## Search over biaxial strain in the (0001) plane for a target volume per atom in Fe3GeS4O (P-6m2)

This search looks for the biaxial strain in the (0001) plane that brings the volume per atom of Fe3GeS4O (P-6m2) to 16.87 Å³ within 0.04 Å³. All runs use PBE in VASP. Runs are possible at -1.2, 0, +1.2 and +2.4 % only, so the answer has to be one of these settings.

With the setting at 0 %, the first result is 17.04 Å³. The value so far is too high. Since stretching a crystal usually gives it more volume, the next setting is -1.2 %, which gives 16.88 Å³. Here the target of 16.87 Å³ is met within the tolerance, after two runs in total.